### Tuning the density of Sn2SeS3 (P3m1) by biaxial strain in the (0001) plane

This search looks for the biaxial strain in the (0001) plane that brings the density of Sn2SeS3 (P3m1) to 4.639 g/cm³. A deviation of up to 0.008 g/cm³ is accepted. All runs use r2SCAN+D3(BJ) in VASP. Runs were possible only at the settings 0, +1, +2 and +3 %.

Run one is at 0 %, with a result of 4.798 g/cm³. The result so far is too high. It is known that stretching a crystal usually lowers its density. The next run therefore uses +2 %. It gives 4.687 g/cm³. A linear estimate from the last two points puts the target near +2.9 %. We run at +3 %, the closest setting available. The result is 4.636 g/cm³. The tolerance is met, and the search stops after three runs.